Here the goal is a lattice parameter c of 9.324 Å for MgCu2O4 (I4_1/a), within 0.005 Å, and the setting to vary is pressure. All runs use PBE in Quantum ESPRESSO 7.5. Keep in mind that calculations could only be done for 0, 1.5, 3 and 6 GPa.

The first run, at 0 GPa, gives 9.426 Å. Here the physics helps: pressure usually shortens the lattice parameters. With the current value too high, the search moves to 1.5 GPa, giving 9.398 Å.

From a linear estimate through the last two runs, the target should be near 5.5 GPa. The closest available setting, 6 GPa, gives 9.324 Å. That is within tolerance of the target, so the search stops here.